For InAgPt6 (P4/mmm), we search for the biaxial strain in the (110) plane at which the in-plane stress equals −5.03 GPa within 0.50 GPa. All runs use MACE-MPA-0 in MACE. Only -2, -1, +1 and +2 % are available as settings for the runs.

At −1 %, the first calculation yields −2.44 GPa.

We know that more stretching needs more tensile stress. With the current value too high, this points to −2 %, which yields −4.76 GPa. That is close enough to the target −5.03 GPa, and the search ends. It takes two runs in total.